We have 11 crystals that contain palladium. We want one with a shear modulus of 54.08 GPa, give or take 1.00 GPa. Each candidate is calculated separately with SevenNet-0 in SevenNet.

We already know the formation energy for every candidate from earlier calculations. Here they are.

| candidate | structure | formation energy (eV/atom) |
|---|---|---|
| ThPd2Ge2 | I4/mmm | −0.822 |
| YbPd4Pt | Cmmm | −0.478 |
| FePd | WC type | −0.059 |
| Fe2CoPdB2 | Cm | −0.203 |
| LiCuPd | Imma | −0.257 |
| Fe2Ni5Pd | Pmmm | 0.004 |
| Ni3Pd2Pt3 | P4mm | 0.049 |
| CoNi3Pd4 | R-3m | 0.080 |
| CoNi2Pd | I4/mmm | 0.090 |
| Ni2PdRuSi4 | Pm | −0.564 |
| AlCuPd2 | Pmma | −0.579 |

Earlier work on crystals that contain palladium gives us a hint. If the formation energy is higher, the shear modulus is mostly higher as well. We follow this hint when choosing.

The search starts at YbPd4Pt. There the shear modulus is 45.10 GPa.

This falls short of the target. Next we look for a higher formation energy. We take LiCuPd, whose formation energy is −0.257 eV/atom. It yields 30.36 GPa.

With LiCuPd, we got further from the target. The rule of thumb did not work here. Other things besides the formation energy matter. The search goes on. As the result lies below the target, the search continues with CoNi2Pd, where the formation energy is higher at 0.090 eV/atom, and obtains 54.54 GPa.

Here we have found the crystal we were looking for. No more candidates need checking.